# Notes on biaxial strain in the (001) plane and the target strain normal to the plane of Na2ZnSiO4 (Pc)

Target: a strain normal to the plane of −1.29 % for Na2ZnSiO4 (Pc), within 0.30 %. To get there, the biaxial strain in the (001) plane is changed and each run is calculated in VASP 6.6.1 with r2SCAN. We can set up runs at -2.4, -1.2, +1.2 and +2.4 % and at no other setting.

Beginning with −2.4 %, the value comes out at 2.87 %.
So far the value is too high. Known from physics: a crystal that is stretched in a plane usually gets thinner across it. Next run uses −1.2 % and gives 1.37 %.
A straight line through the last two runs reaches the target at about +0.9 %. The nearest available setting is +1.2 %, which gives −1.44 %.
This meets the target of −1.29 %. Search ends.

In the order they were carried out, the runs were as follows.

| strain (%) | normal strain (%) |
|---|---|
| −2.4 | 2.87 |
| −1.2 | 1.37 |
| 1.2 | −1.44 |